Of 9 crystals of three elements, one is sought whose band gap is 3.28 eV, within 0.20 eV. Runs use mBJ in VASP 6.6.1, one candidate after another. Before these calculations, each structure was relaxed using r2SCAN.

Each candidate's mean atomic mass is known beforehand. The values are as follows.

| candidate | structure | mean atomic mass (u) |
|---|---|---|
| GeSb2Se4 | I-4m2 | 90.29 |
| MnCuO2 | P-1 | 37.62 |
| TaInO4 | Cmmm | 59.96 |
| Sc2GeTe4 | I-4m2 | 96.13 |
| InTlS2 | I4/mcm | 95.83 |
| ScGaO3 | P6_3/mmc | 32.54 |
| Al5Ga3As8 | P1 | 58.97 |
| Ca5CdO6 | P2/m | 34.07 |
| Zn2Hg3Te5 | Imm2 | 137.05 |

Earlier results suggest a rule for crystals of three elements. Those with a higher mean atomic mass mostly show a smaller band gap, and the next candidate is picked accordingly. The search starts with MnCuO2, whose band gap comes out at 1.22 eV. The result falls short. Choosing a lower mean atomic mass leads to ScGaO3 (32.54 u), which gives 5.08 eV. That is too high, so next comes a crystal with a higher mean atomic mass: Ca5CdO6, at 34.07 u. It gives 4.94 eV. The search stops here without a result. The target was 3.28 eV. Going by the rule and the values gathered, the mean atomic mass should lie between 34.07 u and 37.62 u, yet no candidate still to be tried falls within those bounds. Ca5CdO6 came closest, at 4.94 eV.